### The in-plane stress of Co10NiCu (P3m1) as a function of biaxial strain in the (0001) plane

We seek the biaxial strain in the (0001) plane that brings the in-plane stress of Co10NiCu (P3m1) to 3.61 GPa. The tolerance is 0.70 GPa. Calculations use PBE in GPAW. Calculations are available only at -1.6, -0.8, +0.8 and +1.6 %.

Run one uses -0.8 % and gives -3.63 GPa. The current result is too low. It is known that more stretching needs more tensile stress. The search therefore moves to +1.6 %, which gives 6.40 GPa. Drawing a straight line through the last two results points to about +0.93 %. At the nearest setting, +0.8 %, the result is 3.35 GPa. This value is close enough to 3.61 GPa. The search is complete after three runs.